We sought the biaxial strain in the (001) plane at which the mean nearest-neighbour distance of HfTi2VO8 (Cm) reaches 1.890 Å within 0.002 Å, using PBE calculations in VASP. Calculations are available only at the following settings: -3, -1.5, 0, +1.5 and +3 %.

The first setting, 0 %, gives a value of 1.878 Å.

It is known that stretching a crystal usually moves its atoms apart. As the value so far was too low, the search moved to +3 %, where the result was 1.900 Å.

The straight line through the last two points meets the target at roughly +1.6 %. We therefore ran +1.5 %, the nearest available setting, and obtained 1.889 Å.

The tolerance is thus satisfied, and the search terminates after three runs.